# Searching among crystals that contain hafnium for a crystal with a target density of states near the Fermi level

Which of 10 crystals that contain hafnium has a density of states near the Fermi level of 0.09 states/eV per atom, within 0.02 states/eV per atom? The density of states near the Fermi level is calculated for one candidate at a time with r2SCAN-L in VASP. The mean atomic mass of each candidate is already known and is listed below.

```
candidate            mean atomic mass (u)
HfW2 (cubic Laves)                 182.06
Hf3Pt (Pm-3n)                      182.64
HfTaCN (R3m)                        96.36
Hf2S (P6_3/mmc)                    129.68
Hf3C2N (I4/mmm)                     95.58
Hf2AlN (P6_3/mmc)                   99.49
HfW2N (Cmmm)                       140.04
ZrHf2N2 (R3m)                       95.24
HfB2 (P6/mmm)                       66.70
HfMo2 (cubic Laves)                123.46
```

In earlier results for crystals that contain hafnium, those with a higher mean atomic mass mostly also had a higher density of states near the Fermi level. This trend is used to decide which candidate to try next.

Starting with Hf3C2N, the calculated density of states near the Fermi level is 0.19 states/eV per atom. The value is too high. We move to a lower mean atomic mass and take ZrHf2N2 (95.24 u), which gives 0.32 states/eV per atom. ZrHf2N2 takes the value further from the target, not closer, which shows that the mean atomic mass is only part of the picture. The search carries on. Because the last result exceeds the target, HfB2 is taken next for its lower mean atomic mass of 66.70 u. Its result is 0.10 states/eV per atom. With this the search is complete. This crystal meets the target of 0.09 states/eV per atom within the tolerance.